Question: at what biaxial strain in the (0001) plane is the density of states near the Fermi level of ReMoSeS3 (P-6m2) equal to 0.43 states/eV per atom, within 0.01 states/eV per atom? Method: PBE+D3(BJ) calculations with VASP 6.6.1. The choice is limited to 0, +1, +2 and +3 %, the only settings at which runs can be made.

A first run at 0 % gives 0.39 states/eV per atom. The first result, taken at an end of the range, was too low. That leaves settings on one side only, so we go on with +1 %, which yields 0.43 states/eV per atom. The result is within the tolerance, so no more runs are needed. The search took two runs.